Our task is to find, among 9 sheets that contain hafnium, a crystal whose band gap equals 0.4 eV within 0.1 eV. Calculations with r2SCAN+D3(BJ) in VASP are carried out for one candidate at a time. The table below lists the mean nearest-neighbour distance of the candidates, as obtained in earlier calculations.

| candidate | form | mean nearest-neighbour distance (Å) |
|---|---|---|
| HfS2 | 4 layers | 2.535 |
| ZrHf4S10 | single layer | 2.538 |
| HfTe5 | 2 layers | 2.882 |
| Zr2HfTiSe8 | single layer | 2.628 |
| HfS3 | 3 layers | 2.321 |
| ZrHf3Se8 | 2 layers | 2.666 |
| ZrHf2Se2S4 | 2 layers | 2.565 |
| Hf2Se3S | 3 layers | 2.598 |
| ZrHf2TiSe8 | 2 layers | 2.613 |

For sheets that contain hafnium, earlier results indicate that the band gap is mostly smaller where the mean nearest-neighbour distance is larger. The choice of candidate is guided accordingly.

The search starts at ZrHf4S10, whose calculated band gap is 1.6 eV. Too high a value calls for a larger mean nearest-neighbour distance. The next candidate is HfTe5, at 2.882 Å, and it yields 0.0 eV. The value lies below the target, which points to a crystal with a smaller mean nearest-neighbour distance. For Zr2HfTiSe8, with 2.628 Å, the result is 0.4 eV. This crystal is therefore the one sought, and the search ends here.